Finding the pressure at which W2MoTeO12 (Pmmm) reaches a target density

At which pressure does the density of W2MoTeO12 (Pmmm) reach 5.77 g/cm³, within 0.01 g/cm³? This question is answered by calculations with SevenNet-0 in SevenNet 0.13.0. The setup permits calculations at 0, 1.5, 3 and 4.5 GPa, and no other values can be chosen.

Starting at 0 GPa, the value comes out as 5.71 g/cm³. Because the current value is too low and pressure raises the density, the setting is moved accordingly. The run at 3 GPa gives 5.80 g/cm³.

A linear estimate from the last two runs places the target near 2.0 GPa. We therefore run at 1.5 GPa, the closest setting available, and obtain 5.75 g/cm³. The results for the neighbouring settings 1.5 GPa and 3 GPa enclose the target of 5.77 g/cm³, but both miss the tolerance. Of the two, 1.5 GPa is closer, at 5.75 g/cm³. A linear fit between them suggests that the target would be met at about 2.1 GPa.